# Finding the strain along [010] under uniaxial stress that gives Zr3Hf2VN6 (C2) a chosen mean nearest-neighbour distance

This search looks for the strain along [010] under uniaxial stress that gives Zr3Hf2VN6 (C2) a mean nearest-neighbour distance of 2.2017 Å ± 0.0005 Å. The runs are made with PBEsol in the unnamed code. Results can be obtained at -3, -1.5, 0, +1.5 and +3 % only.

The first run, at 0 %, gives 2.2110 Å. So far the value is too high. It is known that stretching a crystal usually moves its atoms apart. This points to −1.5 % as the next setting. The result is 2.2092 Å.

The result is still short of the target, though it moved the right way. The next run, at −3 %, gives 2.2015 Å. This matches the target of 2.2017 Å within the tolerance. The search stops here. For exactly 2.2017 Å, interpolation between the runs gives about −2.96 %.